Question: at which pressure does the lattice parameter c of Ga3InSb4 (Amm2) reach 12.37 Å, within 0.03 Å? Calculations with PET-OMat-S in UPET are used to find out. Runs can be done only at 0, 1, 2 and 4 GPa.

Starting at 0 GPa, the calculation gives 12.65 Å.

Current value too high. As pressure usually shortens the lattice parameters, 1 GPa is the setting to try now. It gives 12.55 Å.

On a linear estimate the target lies at about 2.8 GPa. The closest setting that can be run is 2 GPa: 12.46 Å.

Not yet at the target, though the trend is right. At 4 GPa the result is 12.31 Å.

Neither 2 GPa nor 4 GPa comes within the tolerance, though 12.37 Å lies between their results and no setting lies between them. Nearest: 4 GPa, with 12.31 Å. Drawing a straight line between the results gives about 3.2 GPa.